For CuAg2C3S3N3 (Cm), the band gap is to be brought to 3.35 eV, within 0.01 eV, by choosing the biaxial strain in the (001) plane. Calculations with HSE12s in VASP 6.6.1 at different settings settle the question. Calculations are available only at 0, +1.2, +2.4 and +3.6 %, so the answer has to be chosen from among these settings.

We begin at 0 % and obtain 3.43 eV. We started at one end of the available settings, and the value there is too high. Only the settings on the opposite side can help, so the next run uses +1.2 % and yields 3.40 eV.

The linear estimate from the last two runs is about +3.2 %, so the next run is at the nearest available setting, +3.6 %. It gives 3.35 eV. This is within the tolerance, so the search ends here after three runs.